The question is which share of Ta replaced by Nb gives Ta2Se3 (P2_1/m) a formation energy of -0.800 eV/atom, with a tolerance of 0.006 eV/atom. PBEsol calculations in GPAW 26.7.0 settle it. The available settings are 0, 25, 50, 75 and 100 %. No other setting can be run.

Starting at 50 %, the result is -0.866 eV/atom. That is too low, and one run does not show which way to go, so a second run follows at 25 %. It gives -0.831 eV/atom. A straight line through the last two runs reaches the target at about 3 %. The nearest available setting, 0 %, gives -0.798 eV/atom. That result is within the tolerance, and the search stops after three runs.